The aim is to locate the biaxial strain in the (001) plane for which GeSnO4 (Cmmm) has a volume per atom of 11.001 Å³, accurate to 0.020 Å³, and VASP 6.6.1 calculations at the PBEsol level serve this purpose. It should be kept in mind that the available settings are limited to -0.75, 0, +0.75 and +1.5 %.

Starting at 0 %, one obtains 10.794 Å³. The result so far was too low, and since stretching a crystal usually gives it more volume, the next run used +1.5 %, which gave 11.011 Å³. The result is therefore close enough to the target, and the search concluded after two runs. Interpolated between the runs, the setting for a value of precisely 11.001 Å³ is about +1.431 %.